Calculations with PBEsol in GPAW 26.7.0 were run to find the pressure that brings the density of Hf2SnPbO6 (P4/mmm) to 9.684 g/cm³, within 0.020 g/cm³. At present, runs can be set up at 0, 3, 6 and 9 GPa only.

At 3 GPa, the first run gives 9.407 g/cm³. So far the value is too low. Since pressure raises the density, the next setting lies on the side that corrects this, and 9 GPa gives 9.686 g/cm³. With this, the search is complete after two runs. Between the runs, interpolation gives about 8.96 GPa for exactly 9.684 g/cm³.